Which of 14 crystals that contain oxygen reaches a density of 6.009 g/cm³ within 0.300 g/cm³? I address this with AM05 calculations in VASP 6.6.1, one candidate after another.

The mean atomic mass is already known for every candidate and is listed below.

| candidate | structure | mean atomic mass (u) |
|---|---|---|
| NaLiVBiO6 | R3 | 38.58 |
| ZrHfPb2O6 | R3m | 78.01 |
| Nb2MoO8 | Cmm2 | 37.25 |
| SnTe2O6 | Pa-3 | 52.21 |
| AlGaO3 | cubic perovskite | 28.94 |
| SiO2 | P3_221 | 20.03 |
| BaO2 | I4/mmm | 56.44 |
| K2PbO3 | Cmcm | 55.57 |
| BaZr2SnO6 | Pmm2 | 53.45 |
| InBO3 | R-3c | 34.73 |
| TiO2 | Fd-3m | 26.62 |
| HfO2 | fluorite | 70.16 |
| CsLiSO | P3m1 | 46.98 |
| SnSe2O6 | Pa-3 | 41.41 |

I guide the selection by a trend seen in earlier results for crystals that contain oxygen: a higher mean atomic mass mostly comes with a higher density.

The first candidate is ZrHfPb2O6, for which I obtain 9.014 g/cm³. Since the value is too high, the next candidate should have a lower mean atomic mass. I take BaO2 (56.44 u), which yields 5.770 g/cm³. I therefore take this crystal as the one I was looking for, since its result meets the target within the tolerance. In total I made two runs.